Suppose we need the mean nearest-neighbour distance of CaS (rock salt) to be 2.825 Å, within 0.020 Å. We find the share of S replaced by Te that achieves this by calculating with PBEsol in VASP 6.6.1 at one setting after another. Runs were not possible at arbitrary settings. We could use 0, 25, 50, 75 and 100 % and no others.

A first run at 50 % returns 3.003 Å.

The value is too high so far. Since one result says nothing about the direction, we try a second setting, 75 %, and obtain 3.081 Å.

The change went in the wrong direction, so the next run is at 0 %, on the opposite side, giving 2.819 Å.

This meets the target within the tolerance, and the search stops here. All together, three runs were made.

If we interpolate between the runs, the setting for exactly 2.825 Å comes out at about 1.6 %.

The table below lists every run described above, in the order in which it was made.

<table>
<tr><th>share replaced (%)</th><th>mean nearest-neighbour distance (Å)</th></tr>
<tr><td>50</td><td>3.003</td></tr>
<tr><td>75</td><td>3.081</td></tr>
<tr><td>0</td><td>2.819</td></tr>
</table>